# Choosing the pressure at which VW3Si4Ge4 (Imm2) attains a required lattice parameter a

For VW3Si4Ge4 (Imm2), which pressure gives a lattice parameter a of 4.59 Å, within 0.01 Å? We answer this with calculations in SevenNet 0.13.0, using SevenNet-0. Calculations can be run only at the following settings: 0, 2.5, 5 and 7.5 GPa.

A first calculation at 0 GPa yields 4.61 Å.
The current value is too high. It is known that pressure usually shortens the lattice parameters, so the appropriate next step is 2.5 GPa, for which the value is 4.59 Å.
Since this is close enough to 4.59 Å, the search ends at this point.